## Search of crystals of space group R-3m for a given density

r2SCAN calculations in the unnamed code, one candidate at a time, seek a density of 5.368 g/cm³ (within 0.300 g/cm³) among 13 crystals of space group R-3m. The candidates, with their known mean atomic mass:

\begin{tabular}{lr}
\hline
candidate & mean atomic mass (u) \\
\hline
MnFe2Ni12Pd & 61.1 \\
AlInAu2O4 & 75.0 \\
TaAlC2 & 58.0 \\
IrMo & 144.1 \\
LiTiO2 & 21.7 \\
CuAgSn & 96.7 \\
LiSn2As2 & 78.8 \\
InCd2N & 88.4 \\
Cu4GeTe5 & 96.5 \\
NaAu4Sb2 & 150.6 \\
Rh3Sn2S2 & 87.2 \\
K4PBr & 44.5 \\
Li3Ga2 & 32.1 \\
\hline
\end{tabular}

For crystals of space group R-3m, earlier results link a higher mean atomic mass mostly to a higher density. The search uses this to choose candidates. LiTiO2 comes first and gives 4.018 g/cm³. Too low, hence a higher mean atomic mass. Li3Ga2, at 32.1 u, gives 3.576 g/cm³. Contrary to the rule of thumb, the value for Li3Ga2 departs from the target. Other factors than mean atomic mass matter, and the search goes on. To bring the value up, K4PBr with a higher mean atomic mass (44.5 u) is calculated next: 1.829 g/cm³. The result for K4PBr goes the wrong way, showing that mean atomic mass is not all that counts. The search continues. Since the value is too low, the search moves to a higher mean atomic mass: LiSn2As2 (78.8 u), giving 5.491 g/cm³. The value falls inside the tolerance, so the search stops with this crystal.